**Finding the biaxial strain in the (0001) plane that gives SiSn3O8 (R-3) a desired band gap**

At which biaxial strain in the (0001) plane does the band gap of SiSn3O8 (R-3) come to 2.68 eV, within a tolerance of 0.02 eV? To answer this, a series of HSE06@PBE calculations was run in GPAW. Before these calculations were carried out, the crystal structures had been relaxed with a different method, PBEsol. Calculations are available only at 0, +0.8, +1.6 and +2.4 %, so the answer can be given only in terms of these settings.

At 0 %, the initial run produces 2.95 eV. The opening run used a setting at the limit of the range, and its value turned out to be too high. This left only one side of the range open, so the search moved on to +0.8 %, where the value was 2.81 eV.

A linear estimate based on the last two runs puts the target near +1.54 %. Since the closest setting available is +1.6 %, the run is made there, with a result of 2.67 eV. With this value inside the tolerance, the search is complete, having taken three runs in total.